**Search among crystals of four elements for a crystal with a given maximum zone-centre phonon frequency without LO shift**

This search looked for a crystal among 10 crystals of four elements whose maximum zone-centre phonon frequency without LO shift was 1384.4 cm⁻¹ to within 30.0 cm⁻¹. Each candidate was calculated separately with PBE+D3(BJ) in VASP 6.6.1. The candidates and their known mean atomic mass were as follows.

| candidate | mean atomic mass (u) |
|---|---|
| LiBiNF (R3m) | 62.2 |
| TaInSe2S2 (Pm) | 86.3 |
| TiSnN2Cl2 (Pmm2) | 44.2 |
| AlB3P2N2 (Pmm2) | 18.7 |
| LuScCl2O2 (P4mm) | 53.8 |
| CuAuO4F2 (C2) | 45.3 |
| BiAsTeSe2 (R3m) | 113.9 |
| LiGaNCl (R3m) | 31.5 |
| GaInSeS (P3m1) | 73.9 |
| HfSnSe2S2 (P2/m) | 86.5 |

The choice was guided by earlier results for crystals of four elements: in most of them, a higher mean atomic mass came with a lower maximum zone-centre phonon frequency without LO shift.

The first candidate was TaInSe2S2, with a maximum zone-centre phonon frequency without LO shift of 328.3 cm⁻¹. Since the last result fell short of the target, AlB3P2N2 was tried next, as its mean atomic mass of 18.7 u was lower. It gave 1386.9 cm⁻¹. This crystal was accepted as the one sought, which ended the search.